We sought the biaxial strain in the (100) plane at which the band gap of CsPbIBr2 (P4/mmm) reaches 1.391 eV, within 0.005 eV, using PBE calculations in FLEUR MaX-R8.1. The geometries come from an earlier relaxation with PBEsol. No setting other than -0.8, 0, +0.8 and +1.6 % is accessible to the calculations.

The starting point was 0 %, which gave 1.336 eV. The value was too low, but one run cannot show the direction. We therefore ran a second calculation at +1.6 % and obtained 1.394 eV. This meets the tolerance. In total, the search required two runs. Interpolating between the runs, exactly 1.391 eV would be reached at about +1.517 %.